Among 11 films that contain selenium, I searched for an ionisation energy of 5.3 eV within 0.1 eV, running PBEsol in CP2K for one candidate at a time. The input structures are r2SCAN-relaxed. Known band gaps from earlier calculations, per candidate:

| candidate | crystal structure | film | band gap (eV) |
|---|---|---|---|
| Mg3SnPb2Se6(010) | C2/m | 12.4 Å | 0.74 |
| LaCuSeO(100) | P4/nmm | 8.0 Å | 1.42 |
| ZnSe(10-10) | P6_3mc | 10.4 Å | 1.39 |
| Al2Se3(010) | Cc | 13.4 Å | 1.82 |
| Zn4SeS3(11-20) | P3m1 | 5.7 Å | 2.58 |
| Pb6Te5Se(10-10) | P-3m1 | 3.9 Å | 0.43 |
| Zn3SeS2(11-20) | P3m1 | 7.7 Å | 2.18 |
| SnPbTeSe(11-20) | R3m | 8.8 Å | 0.81 |
| KSeCN(010) | Pbcm | 13.4 Å | 3.60 |
| LuAgSe2(001) | P2_12_12_1 | 20.1 Å | 1.21 |
| SnPb2Se3(11-20) | P-3m1 | 4.3 Å | 1.23 |

In films that contain selenium, the band gap and ionisation energy have mostly moved together in earlier results: a larger band gap, a higher ionisation energy. That is used to pick the next candidate.

The first run, for LuAgSe2(001), gives 5.7 eV. Since the value is too high, a smaller band gap is needed. Mg3SnPb2Se6(010), with 0.74 eV, gives 4.3 eV. Too low, so next a crystal with a larger band gap: SnPbTeSe(11-20) (0.81 eV), which gives 4.6 eV. Nothing found. Going by the data collected and the rule the search follows, the window for band gap is 0.81 eV to 1.21 eV, and no remaining candidate sits inside it. The nearest value came from LuAgSe2(001): 5.7 eV.